Adjusting share of Te replaced by S to reach a target maximum zone-centre vibration frequency in Sb4Te3Se3 (P2/m)

The aim of this series is to determine at which share of Te replaced by S the maximum zone-centre vibration frequency of Sb4Te3Se3 (P2/m) reaches 200.90 cm⁻¹, within 7.00 cm⁻¹. Calculations with PBE+D3(BJ) in VASP 6.6.1 are used to answer this. Calculations can be carried out only at the following settings: 0, 33.3, 66.7 and 100 %.

The initial run was made at 66.7 % and produced 241.79 cm⁻¹. This value is too high, and a single run does not show in which direction to proceed. A second run was therefore made at 100 %, giving 262.42 cm⁻¹.

On a straight-line estimate through the last two results, the target lies at about 1 %. The next run was therefore made at 0 %, the nearest possible setting, and gave 187.42 cm⁻¹. A linear estimate from the last two results places the target at about 18 %. The run was made at 33.3 %, the closest setting available, and yielded 224.91 cm⁻¹. No setting meets the tolerance. The neighbouring settings 0 % and 33.3 % give results on either side of the target of 200.90 cm⁻¹, but neither lies close enough to it. The closer of the two is 0 %, at 187.42 cm⁻¹. Linear interpolation between the two results places the target at approximately 12 %.